We wish to identify which of 11 crystals of space group Cm that contain nitrogen comes within 4.00 GPa of a shear modulus of 129.02 GPa. Each candidate is calculated separately in UPET with PET-OMAD-S.

Earlier calculations have already given the volume per atom of every candidate. These values are collected in the following table.

| candidate | volume per atom (Å³) |
|---|---|
| Al3GaIn2N6 | 12.1 |
| Ga3InN4 | 12.4 |
| YGaInN3 | 14.7 |
| ZrHf2TiN4 | 11.0 |
| GaB5As3N3 | 10.5 |
| InB5As3N3 | 12.1 |
| AlGaPN | 15.0 |
| YSc3AlN5 | 11.3 |
| Zr2VWN4 | 10.7 |
| TaW3CN3 | 12.2 |
| HfWN2 | 10.8 |

Among crystals of space group Cm that contain nitrogen, a larger volume per atom has mostly gone together with a lower shear modulus in earlier results. This helps us decide which candidate to try next.

The first candidate is Ga3InN4, with a calculated shear modulus of 80.99 GPa.

Because this is too low, the next run is for Zr2VWN4, a crystal with a smaller volume per atom (10.7 Å³). It yields 153.35 GPa.

Assuming a straight line through the two most recent points, the target should correspond to a volume per atom of about 11.3 Å³. We therefore calculate YSc3AlN5, whose volume per atom of 11.3 Å³ is closest, and obtain 130.65 GPa.

With this result we have found the crystal we were looking for, and no further candidates need to be examined.